## Screening crystals of four elements for a target mean nearest-neighbour distance

The search covers 12 crystals of four elements. Sought: a mean nearest-neighbour distance of 2.5808 Å within 0.0300 Å, calculated with PBE in VASP, one candidate per run. Listed below, the mean atomic mass of every candidate, known beforehand.

```
candidate     structure  mean atomic mass (u)
Na6BiSbO8            P2                 37.29
YAlInN3              Cm                 45.45
FeCoSiGe           P2_1                 53.87
TaNbCN             Imm2                 74.97
CdSnAsP      I2_12_12_1                 84.25
ZrHfTaN3           P3m1                 82.11
GaIn3Bi2As2       P-4m2                122.75
TiV4CN4            P3m1                 31.97
Cs2MnSnTe4         Fddd                118.73
FeCuPt2O4          C2/m                 71.69
Mn6GePbC2        P4/mmm                 63.35
Lu2GaInO6         P-6m2                 63.05
```

Earlier results for crystals of four elements show that a higher mean atomic mass mostly goes with a larger mean nearest-neighbour distance. This guides the choice of the next candidate.

First candidate: YAlInN3, with a mean nearest-neighbour distance of 2.0372 Å. A higher mean atomic mass should raise the result. Candidate CdSnAsP (84.25 u) gives 2.5971 Å. The target was 2.5808 Å, and this crystal meets it. Search stopped after two runs.